Search of crystals of three elements by density

Which of 13 crystals of three elements has a density of 5.06 g/cm³, within 0.30 g/cm³? The density is calculated for one candidate at a time, with PBE+D3(BJ) in GPAW 26.7.0.

For every candidate, the mean atomic mass is already available:

```
candidate	mean atomic mass (u)
LiLuCu2 (Heusler)	77.3
ZrTiS6 (Pm)	41.4
GeAsSe (Pnna)	75.5
ReWTe4 (Pm)	146.7
In2SeS (P6_3mc)	85.2
BiSbSe2 (P3m1)	122.2
TiSn2Se6 (C2/m)	84.3
Hf2VSe6 (C2/m)	98.0
GaTlS2 (P-6m2)	84.6
NaBF4 (Cmcm)	18.3
AlGa3P4 (Pmm2)	45.0
Pt2PBr (R3m)	125.3
GaSbI (P-3m1)	106.1
```

The rule for crystals of three elements is simple. A higher mean atomic mass mostly comes with a higher density. So mean atomic mass guides the search. We begin with NaBF4 and get 2.52 g/cm³. The value is too low. A higher mean atomic mass should help, so we try AlGa3P4 (45.0 u). It gives 3.63 g/cm³. The last two results give a straight line. The target lies at a mean atomic mass of about 79.4 u. Of the candidates left, LiLuCu2 is closest (77.3 u). It gives 7.95 g/cm³. Above the target. The next candidate, GeAsSe, has a lower mean atomic mass of 75.5 u. It gives 5.03 g/cm³. This crystal matches the target. The search ends.